**Tuning Sn (diamond) to a chosen mean nearest-neighbour distance by varying the pressure**

For Sn (diamond), we look for the pressure at which the mean nearest-neighbour distance comes to 2.882 Å within 0.002 Å. All runs use PBE and are done in VASP 6.6.1. Runs can be done at 0, 0.5, 1, 1.5 and 2 GPa, but not at any setting in between or beyond.

The first run, at 1.5 GPa, gives 2.845 Å. So far the value is too low. Since pressure usually brings the atoms closer together, the next setting to try is 1 GPa, which gives 2.857 Å. Drawing a straight line through the last two points puts the target near −0.04 GPa, so we run at 0 GPa, the closest setting available, and get 2.882 Å. That falls close enough to 2.882 Å, and the search is done.